# Selecting films that contain magnesium by electron affinity

This entry searches 14 films that contain magnesium for an electron affinity of 2.2 eV within 0.1 eV. Each candidate is calculated in turn with LDA in SIESTA 5.4.2. The crystal structures were relaxed beforehand with PBEsol.

The table lists the band gap of every candidate, taken from earlier calculations.

```
candidate	crystal structure	film	band gap (eV)
Mg3ClF5(110)	–	10 Å, Cl at the surface	2.5
Mg2Si3GeN6(110)	–	10 Å, Ge at the surface	2.1
Mg2SeS(010)	Pmmn	21.3 Å	1.7
Mg5Zn10Te9Se6(100)	–	11 Å, Se at the surface	1.7
MgGeO3(0001)	R-3	9.2 Å	3.8
MgZn2CdO4(11-20)	P3m1	6.6 Å	1.4
MgZnO2(001)	I4_1/amd	4.3 Å	1.5
Mg2Zn3CdO6(10-10)	P31m	9.9 Å	1.7
MgAlGaO4(11-20)	R3m	6.3 Å	2.5
Mg5TeS4(100)	I-4m2	6.2 Å	1.8
MgTa2O6(001)	P4_2/mnm	4.6 Å	1.5
MgZn3O4(010)	Cm	8.1 Å	1.9
Mg2TeS(11-20)	P3m1	10.7 Å	2.4
MgSiN2(110)	–	10 Å, Mg at the surface	2.7
```

In earlier results for films that contain magnesium, those whose band gap is larger mostly have a smaller electron affinity. The selection follows this rule, restricted to films that contain magnesium.

First candidate: MgSiN2(110), giving 2.7 eV.

The result exceeds the target. Next is MgGeO3(0001), whose band gap is larger at 3.8 eV, and it gives 2.2 eV.

With this result the crystal meets the target of 2.2 eV, after two runs in all.